**Search among crystals that contain nitrogen for a target mean nearest-neighbour distance**

Which of 13 crystals that contain nitrogen has a mean nearest-neighbour distance of 1.788 Å, within 0.020 Å? Mean nearest-neighbour distance is calculated for one candidate at a time with MACE-MPA-0+D3(BJ) in MACE 0.3.16. Mean atomic mass of the candidates, known in advance:

```
candidate,mean atomic mass (u)
GaAl3N4 (Pm),26
AlGa2N3 (P3m1),35
YSc3AlN5 (R3m),32
Y2Sc2InN5 (I4mm),45
MgSiN2 (R3m),20
Ge2SiN4 (P2_1/m),33
AlN (zinc blende),20
YScAlN3 (P3m1),34
Al5GaN6 (P3m1),24
Al2AsCNO (R-3m),28
LaHfNO2 (Pmma),73
ScGa2N3 (Imm2),38
Al2GaInN4 (Pmm2),37
```

The choice of the next candidate follows a trend seen in earlier results for crystals that contain nitrogen: a higher mean atomic mass mostly comes with a larger mean nearest-neighbour distance.

Candidate 1: AlGa2N3, result 1.916 Å. The value is too high. Al5GaN6, whose mean atomic mass is lower at 24 u, is calculated next and gives 1.897 Å. Above target. A candidate with a lower mean atomic mass is taken: MgSiN2, mean atomic mass = 20 u, giving 1.784 Å. This is the crystal being searched for, and the search ends.